### Screening films with (11-20) faces for a specified ionisation energy

Sought: one of 9 films with (11-20) faces with an ionisation energy of 4.45 eV, within 0.05 eV. Candidates are calculated one at a time with PBEsol in SIESTA 5.4.2. Values of the band gap, taken from earlier calculations, are listed for all candidates.

| candidate | crystal structure | film | band gap (eV) |
|---|---|---|---|
| Si3Ge(11-20) | R3m | 9.7 Å, H-capped | 0.952 |
| YAlO3(11-20) | P3m1 | 6.6 Å | 3.900 |
| Cs2TiBr3Cl3(11-20) | R3m | 7.4 Å | 1.878 |
| MgCdTe2(11-20) | R3m | 4.6 Å | 2.576 |
| InSb(11-20) | wurtzite | 4.7 Å | 1.396 |
| InN(11-20) | wurtzite | 5.4 Å | 0.486 |
| BaNiO3(11-20) | P6_3mc | 11.2 Å | 0.537 |
| Al5Sb3As2(11-20) | – | 11 Å, As at the surface | 1.256 |
| GeSn4Te5(11-20) | R-3m | 8.8 Å | 0.415 |

Within films with (11-20) faces, earlier results show band gap and ionisation energy mostly rising together, a larger band gap with a higher ionisation energy. This guides the search. For Si3Ge(11-20), the first candidate, the ionisation energy is 4.54 eV. Too high. Next is a crystal with a smaller band gap: BaNiO3(11-20), at 0.537 eV. It gives 4.45 eV. The result is within the tolerance. This crystal is the one sought, found after two runs.